We searched for the pressure that brought the volume per atom of LaC2 (I4/mmm) to 15.850 Å³, within 0.090 Å³, using PBE calculations in GPAW 26.7.0. Calculations were possible only at 0, 4, 8 and 12 GPa, so the search was restricted to these settings.

At 0 GPa, the first calculation gave 17.072 Å³. The value at that point was too high. Since pressure lowers the volume per atom, the next run used 4 GPa, which gave 16.392 Å³. A straight line through the last two runs reached the target at about 7.2 GPa. The nearest available setting was 8 GPa, which gave 15.835 Å³. The value fell within the tolerance around the target of 15.850 Å³, which ended the search.